Finding the pressure that gives HfCdB2O6 (R-3) a wanted mean nearest-neighbour distance

We want the mean nearest-neighbour distance of HfCdB2O6 (R-3) to come to 1.5452 Å, within 0.0006 Å, by changing the pressure. Calculations with PBEsol in Quantum ESPRESSO show when it does. Only the settings 0, 1.5, 3, 4.5 and 6 GPa are available for runs.

A first run at 3 GPa gives 1.5395 Å. So far the result is too low. We know that pressure usually brings the atoms closer together, so we move to 0 GPa and get 1.5454 Å. The result is within the tolerance, so no more runs are needed. The search took two runs. An interpolation between the runs puts exactly 1.5452 Å at about 0.10 GPa.